This section concerns the thickness of a hydrogen-capped film with (001) faces needed for the band gap of Sn (diamond) to reach 0.45 eV, within a tolerance of 0.06 eV. I ran PBE+D3(BJ) calculations in CP2K 2026.2 at successive settings. The crystal structures were relaxed beforehand with PBEsol. Calculations can be carried out only at the following settings: 6.5, 9.8, 13.1 and 16.4 Å.

The first run, at 16.4 Å, gave 0.26 eV. My first run, at an end of the range of settings, fell short of the target. With every remaining setting on one side of it, I continued with 9.8 Å and obtained 0.79 eV. The target lies between the results at 9.8 Å and 16.4 Å, so I next ran at 13.1 Å, between the two, and obtained 0.47 eV. The result agrees with the target within the tolerance, and the search was complete after three runs.